### Finding a target shear modulus among crystals of space group P-6m2 that contain selenium

PET-OMat-S calculations in UPET 0.3.1 are used to find, among 10 crystals of space group P-6m2 that contain selenium, one with a shear modulus of 23.42 GPa. A result within 3.00 GPa counts as a match. Candidates are calculated one by one. For each candidate, the mean nearest-neighbour distance is known from earlier calculations. The values follow.

```
candidate,mean nearest-neighbour distance (Å)
Ti6SeS5,2.491
V2CuAuSe4,2.413
Ba3Te2Se,3.467
Sc2Te2Se,2.805
Y2Se2S,2.775
V2PSe,2.431
FeNiTeSe,2.550
Ca3Te2Se,3.123
Sr3Te2Se,3.287
Ca3SeS2,2.882
```

Within crystals of space group P-6m2 that contain selenium, the shear modulus is mostly lower where the mean nearest-neighbour distance is larger. Earlier results show this trend. It guides which candidate comes next.

First candidate: V2PSe, with a shear modulus of 91.64 GPa.

This is too high. A crystal with a larger mean nearest-neighbour distance is next: Sr3Te2Se, with 3.287 Å. It gives 19.37 GPa.

By a straight line through the last two results, the target lies at a mean nearest-neighbour distance of about 3.239 Å. Among those not yet calculated, Ca3Te2Se is closest, with 3.123 Å. Its result is 22.28 GPa.

The search ends with this crystal, after three runs. Its result is within the tolerance.